## Matching a prescribed band gap within a set of crystals that contain magnesium

Using Quantum ESPRESSO with revPBE, I determine which of 12 crystals that contain magnesium has a band gap of 0.952 eV, to within 0.100 eV, by calculating one candidate after another. The crystal structures were relaxed beforehand with PBEsol. I use the known mean atomic mass of each candidate, given in this table:

| candidate | structure | mean atomic mass (u) |
|---|---|---|
| SrMg2Sb2 | P-3m1 | 75.95 |
| CaMgTe2 | P3m1 | 79.90 |
| MgCd4Te3Se2 | I-4m2 | 101.47 |
| SrMg2As2 | P-3m1 | 57.21 |
| MgZnO2 | R-3m | 30.42 |
| MgHgTe2 | P-4m2 | 120.02 |
| MgCuO2 | P-6m2 | 29.96 |
| SrMg2Bi2 | P-3m1 | 110.84 |
| MgO | R-3m | 20.15 |
| MgCdSeS | P3m1 | 61.94 |
| MgAg3 | Cu3Au type | 86.98 |
| Mg3ZnO4 | Pm-3m | 25.29 |

In earlier results for crystals that contain magnesium, the ones with a higher mean atomic mass have mostly shown a smaller band gap. This guides which candidate I try next.

The first candidate is MgO, which gives 4.271 eV. The last value is too high. I continue with SrMg2Bi2, whose mean atomic mass of 110.84 u is higher, and get 0.616 eV. Drawing a straight line through the last two results gives a mean atomic mass of about 102.50 u for the target. Of those left, MgCd4Te3Se2 is closest, at 101.47 u. The result is 0.920 eV. This crystal is the one I was looking for, so the search ends here.